Goal: find the pressure at which the minimum direct gap of SrCaSn2O6 (Fm-3m) is 1.812 eV, give or take 0.030 eV. The calculations are done with PBE in SIESTA 5.4.2. The structures used here come from an earlier relaxation with PBEsol. Only a fixed set of settings is available for runs, namely 0, 2.5, 5 and 7.5 GPa.

The first run, at 7.5 GPa, gives 1.977 eV. With the first run at one end of the range and its value too high, the remaining choices all lie on one side. Running 5 GPa gives 1.792 eV.

This is close enough to the target of 1.812 eV, which ends the search after two runs. If we interpolate between the runs, the value would be exactly 1.812 eV at about 5.27 GPa.